This search determines the thickness of a hydrogen-capped film with (110) faces that brings the minimum direct gap of SnC (zinc blende) to 4.0 eV, within 0.1 eV. Calculations use PBE0@PBE and are performed in GPAW. The geometries are those obtained from an earlier relaxation with r2SCAN. Runs are available only at the following settings: 3.6, 5.3, 7.1 and 8.9 Å.

The initial calculation at 8.9 Å yields 3.2 eV. Run 1 was made at an extreme setting, and its result was too low. The search therefore continues on one side only, with 7.1 Å. Result: 3.6 eV. The last step went in the right direction but not far enough. The next run is at 5.3 Å, further on, and gives 4.0 eV. This is within the tolerance, and the search ends.